We determine the strain along [110] under uniaxial stress for which the transverse strain of Nb4N3 (I4/mmm) equals 0.27 % within 0.05 %, and we do so by running PET-OMat-S calculations in UPET. For this question, the available settings are -1.5, -0.75, +0.75 and +1.5 %, and we cannot compute any values in between.

The first run, at +1.5 %, gives -0.47 %. So far the result is too low. We know that a crystal that is stretched in one direction usually shrinks across it. This points to -0.75 %, which yields 0.25 %. Since the value is within the tolerance, the search ends.